Using LDA+U in SIESTA, I calculate the maximum atomic spin moment of one candidate at a time, looking among 9 crystals of four elements for a value of 2.95 μB within 0.10 μB. Earlier calculations give the volume per atom of each candidate:

```
candidate         volume per atom (Å³)
CrAlCl2O2 (Pmm2)                  14.7
TiMn2SnO6 (R3)                    11.1
VCrCl2O2 (Pmm2)                   15.6
MgV2ZnF10 (C2)                    12.0
CaMnC2O6 (R-3)                    10.6
Ba2MnWO6 (Fm-3m)                  13.3
ZrMn2SnO6 (R3)                    11.8
HfMn2SnO6 (R3)                    11.6
TiNiBr2O2 (Pmm2)                  17.0
```

Guide for the choice: in earlier results for crystals of four elements, crystals with a larger volume per atom have mostly had a smaller maximum atomic spin moment. I start with TiMn2SnO6, which gives 4.52 μB. That is too high, so I turn to a crystal with a larger volume per atom: Ba2MnWO6, at 13.3 Å³. It gives 4.49 μB. Above the target, so the next candidate should have a larger volume per atom. TiNiBr2O2, at 17.0 Å³, gives 1.61 μB. Fitting a straight line to the last two results gives a volume per atom of about 15.3 Å³. The nearest candidate left is VCrCl2O2, at 15.6 Å³, which gives 2.94 μB. That puts it within the tolerance of the target, so this is the crystal sought, found after four runs.